# Tuning the in-plane stress of GaAlAs2 (P-4m2) through the biaxial strain in the (001) plane

We searched for the biaxial strain in the (001) plane that gave GaAlAs2 (P-4m2) an in-plane stress of 1.00 GPa, within 0.20 GPa. The calculations used PBEsol in GPAW 26.7.0. The answer had to come from runs at -1.6, -0.8, +0.8 and +1.6 %. Those were the only settings allowed.

The search began at -0.8 %, which gave -0.91 GPa.

More stretching needs more tensile stress. The value so far was too low, so this fixed the side to search. We ran +1.6 % and obtained 1.67 GPa.

We drew a straight line through the last two results. It hit the target near +0.98 %. We ran the closest setting, +0.8 %, and got 0.86 GPa.

That fell within the tolerance. No further run was needed.

For reference, every run is listed below in the order it was made.

```
strain (%)  in-plane stress (GPa)
-0.8                        -0.91
1.6                          1.67
0.8                          0.86
```